# Which of the crystals of four elements has the wanted density

Among 14 crystals of four elements, we look for one with a density of 6.93 g/cm³ ± 0.10 g/cm³. Candidates are calculated one by one with revTPSS in VASP 6.6.1.

Already known for every candidate is its mean atomic mass:

| candidate | mean atomic mass (u) |
|---|---|
| LuYAl2O6 (Fm-3m) | 41.38 |
| ScGaIn2N4 (Cm) | 50.04 |
| SnPbTeSe (P4/mmm) | 133.12 |
| KLaTi2O6 (P4/mmm) | 36.97 |
| TiRuCN (R3m) | 43.74 |
| Hf2SiGeO8 (I-4m2) | 48.81 |
| Mg6SiTe2C (Fm-3m) | 44.11 |
| Al3B2As3P2 (Imm2) | 38.93 |
| Li2TaVO6 (R-3) | 34.18 |
| BaCaTi2O6 (Amm2) | 36.91 |
| Sr2NbSbO6 (I4/m) | 48.59 |
| ScAlGa2N4 (P-42m) | 33.43 |
| Ba2ZnTeO6 (Fm-3m) | 56.36 |
| BaAl2SnO6 (I-42m) | 40.60 |

In earlier results for crystals of four elements, mean atomic masses and densities mostly rise together. A higher mean atomic mass thus suggests a higher density.

The first candidate is Hf2SiGeO8. Its density comes out as 7.21 g/cm³. The value exceeds the target, so the choice moves to a lower mean atomic mass. TiRuCN (43.74 u) gives 7.26 g/cm³. TiRuCN moved the result away from the target, against the rule of thumb. So mean atomic mass is not all that counts. The search continues. Since the value is too high, the next candidate has a lower mean atomic mass: KLaTi2O6, with 36.97 u. Result: 5.08 g/cm³. The last two results give a linear estimate of about 42.72 u for the mean atomic mass. Among the rest, LuYAl2O6 (41.38 u) is nearest. It gives 6.93 g/cm³. This is the crystal sought, and the search stops here after four runs.